Which of 9 films that contain nitrogen reaches a minimum direct gap of 2.604 eV, within 0.060 eV? We compute candidates one by one using PBE+D3(BJ) in CP2K.

Earlier calculations supply the mean nearest-neighbour distance of the candidates. They appear in the following table.

```
candidate           crystal structure                    film  mean nearest-neighbour distance (Å)
Al4As3N(10-10)                      –  14 Å, N at the surface                               2.2539
Si3N4(0001)                    P6_3/m                   5.9 Å                               1.6645
Ge3N4(0001)                    P6_3/m                   4.7 Å                               1.8061
Al2GaB3P3N3(10-10)               P31m                   9.6 Å                               1.7201
InN(11-20)                   wurtzite                   3.6 Å                               2.0863
Sr2NF(11-20)                        –   8 Å, F at the surface                               2.4552
Al2GaN3(010)                     Imm2                   4.7 Å                               1.8373
Sr4N2ClF(11-20)                     –  8 Å, Cl at the surface                               2.4993
Sr4BrN2F(11-20)                     –  8 Å, Br at the surface                               2.5031
```

For films that contain nitrogen, earlier results link a larger mean nearest-neighbour distance to a smaller minimum direct gap in most cases. That guides which candidate comes next.

1. Al2GaB3P3N3(10-10) goes first, with a minimum direct gap of 1.653 eV.
2. Too low. We pick Si3N4(0001) with a smaller mean nearest-neighbour distance of 1.6645 Å and obtain 2.591 eV.

That matches 2.604 eV, and the search ends with this crystal after two runs.